# Finding among crystals of three elements a crystal with a target density

Using WC in Quantum ESPRESSO, we calculated the density of one candidate at a time, looking among 12 crystals of three elements for a value of 4.2 g/cm³ within 0.3 g/cm³.

The mean atomic mass of each candidate was already known and was listed in the table below.

```
candidate,structure,mean atomic mass (u)
ScAlP2,P3m1,33.5
VW2N3,R32,76.8
CaBe2P2,P-3m1,24.0
ZrWC,P3m1,95.7
Sc2BC2,I4/mmm,24.9
VMo2N3,R32,47.5
Mg2GeO4,spinel,26.5
GaAlAs2,P4/mmm,61.6
Cd2TeSe,P3m1,107.8
LuScF6,P-3m1,41.7
ZrNi2Sn,Heusler,81.8
NaSbS2,P4/mmm,52.2
```

The choice was guided by earlier results for crystals of three elements: among them, a higher mean atomic mass mostly came with a higher density.

1. A first run was made for Sc2BC2, giving 3.6 g/cm³.
2. The last value fell short of the target, so Mg2GeO4, with its higher mean atomic mass of 26.5 u, was calculated next, giving 4.4 g/cm³.

The value was close enough to 4.2 g/cm³, and the search stopped with this crystal.